Search among crystals of space group P4mm for a target band gap

Target: a band gap of 1.082 eV (within 0.070 eV) among 10 crystals of space group P4mm. Candidates are calculated one at a time with WC using Quantum ESPRESSO. The geometries were relaxed with PBEsol prior to these calculations. The candidates and their mean atomic masses, known in advance:

| candidate | mean atomic mass (u) |
|---|---|
| Ba2TiPbO6 | 62.57 |
| Ni3PdPt2Si6 | 70.10 |
| BaSrTi2O6 | 41.67 |
| Ba2ZrHfP4 | 83.53 |
| TiVMnFe | 52.40 |
| CaSn3Pb2O9 | 63.64 |
| CoNi3Pt2Si6 | 66.14 |
| NaNbO3 | 32.78 |
| BaTiSe3 | 84.42 |
| Ba2ZrTiO6 | 50.97 |

Within crystals of space group P4mm, earlier data link a higher mean atomic mass with a smaller band gap in most cases. This guides the choice, and the rule is not applied beyond crystals of space group P4mm.

The first candidate is Ni3PdPt2Si6, with a band gap of 0.000 eV. Too low: the search moves to a lower mean atomic mass, choosing Ba2ZrTiO6 (50.97 u). The result is 2.452 eV. By linear estimate from the last two results, the target lies near a mean atomic mass of 61.66 u. The closest remaining candidate, Ba2TiPbO6 at 62.57 u, gives 1.067 eV. With 1.067 eV, Ba2TiPbO6 meets the target of 1.082 eV.